Finding the share of Pd replaced by Rh that gives Pd (fcc) a target product of resistivity and mean free path

This entry searches for the share of Pd replaced by Rh at which Pd (fcc) has a product of resistivity and mean free path of 4.18 ×10⁻¹⁶ Ω m², within 0.02 ×10⁻¹⁶ Ω m². All runs use PBE in VASP. Runs are available only at 0, 25, 50 and 100 %.

Run 1 at 25 % gives 4.23 ×10⁻¹⁶ Ω m². Too high. A second run at 100 % shows which way to go. It gives 3.28 ×10⁻¹⁶ Ω m². The results at 25 % and 100 % bracket the target. The next run is at 50 %, which lies between. Result: 4.18 ×10⁻¹⁶ Ω m². This meets the target of 4.18 ×10⁻¹⁶ Ω m². No further runs.